## Tuning the mean nearest-neighbour distance of CdHg4Te5 (I-4m2) by biaxial strain in the (100) plane

The question is at which biaxial strain in the (100) plane the mean nearest-neighbour distance of CdHg4Te5 (I-4m2) reaches 2.837 Å, within 0.002 Å. We answer it with PBE calculations in SIESTA. Keep in mind that the calculations are available at -1.5, -0.75, 0, +0.75 and +1.5 % and at no other settings.

A first calculation at 0 % returns 2.848 Å. At this point the result is too high. It is known that stretching a crystal usually moves its atoms apart. Following that, the next run uses -1.5 %, and the value there is 2.828 Å.

Drawing a straight line through the last two results, the target falls at about -0.82 %. The nearest setting we can use is -0.75 %. It gives 2.837 Å. That meets the target within the tolerance, which ends the search after three runs.

The table below lists all runs described above, in the order in which they were made.

| strain (%) | mean nearest-neighbour distance (Å) |
|---|---|
| 0 | 2.848 |
| -1.5 | 2.828 |
| -0.75 | 2.837 |